Which of 12 crystals that contain cadmium has a formation energy of -1.471 eV/atom, within 0.060 eV/atom? The formation energy is calculated for one candidate at a time, with r2SCAN in VASP.

For each candidate, earlier calculations provide the mean nearest-neighbour distance. These values are given in the table.

```
candidate	mean nearest-neighbour distance (Å)
CdF2 (fluorite)	2.3398
CdPbTeSe (P3m1)	2.8246
CdSnSe2 (P4/mmm)	2.9207
Cs2CdSe2O6 (R-3m)	2.0435
CdTe (zinc blende)	2.8397
CdCu (P4/mmm)	2.7398
CdSnSe (Cmme)	2.8673
CdHg3Pb2Te4Se2 (Cm)	2.7789
ZnCd5O6 (P31m)	2.1050
MgCd4HgS6 (Cm)	2.5153
ZnCd9Hg2S12 (Cm)	2.5014
MgZnCd2O4 (Pm)	2.0257
```

Earlier results for crystals that contain cadmium show a trend. Those with a larger mean nearest-neighbour distance mostly have a higher formation energy. We use this to guide the choice.

We start with CdCu, which gives 0.061 eV/atom.

This is too high, so the next candidate has a smaller mean nearest-neighbour distance: MgZnCd2O4, with 2.0257 Å. It gives -1.729 eV/atom.

The last two results, on a straight line, put the target near 2.1286 Å in mean nearest-neighbour distance. The nearest remaining candidate, ZnCd5O6 (2.1050 Å), gives -1.258 eV/atom.

Joining the last two results by a straight line points to a mean nearest-neighbour distance near 2.0691 Å. Cs2CdSe2O6 is nearest among those left, with 2.0435 Å, and gives -1.432 eV/atom.

The value fits the target within the tolerance. The search ends after four runs.